### Searching crystals of four elements for a wanted minimum direct gap

We have 10 crystals of four elements. We want one with a minimum direct gap of 6.11 eV, give or take 0.10 eV. Each candidate is calculated in turn, using HSE06@PBE in GPAW. Keep in mind where the structures come from. They were relaxed earlier with PBE. To guide the choice, we use the mean atomic mass. It is known for all candidates, as listed below.

```
candidate	mean atomic mass (u)
CaPtB2O6 (R-3)	35.3
BiSb3Te5Se (Cm)	129.1
Ba2CaMoO6 (Fm-3m)	50.7
Al2GaPN2 (P2_1)	30.4
LiLaSn2O6 (I-42m)	47.9
LuYSe2F2 (R-3m)	76.6
K2CaC2O6 (R-3m)	21.7
CdHgTeS (P2)	118.2
SrMgSO (R3m)	40.0
GaInAsP (Pmc2_1)	72.6
```

We can use a trend seen in crystals of four elements. Those with a higher mean atomic mass mostly have a smaller minimum direct gap.

Candidate one is LuYSe2F2, with a result of 3.81 eV.

With the result below the target, the search moved to Al2GaPN2, whose mean atomic mass is lower at 30.4 u, and obtained 3.60 eV.

The value for Al2GaPN2 went the wrong way. A rule of thumb is only a tendency. Clearly the mean atomic mass is not the whole story. We keep searching. To bring the value up, the next candidate has a lower mean atomic mass: K2CaC2O6 (21.7 u). The result is 6.15 eV.

That is our crystal. In total we made three runs.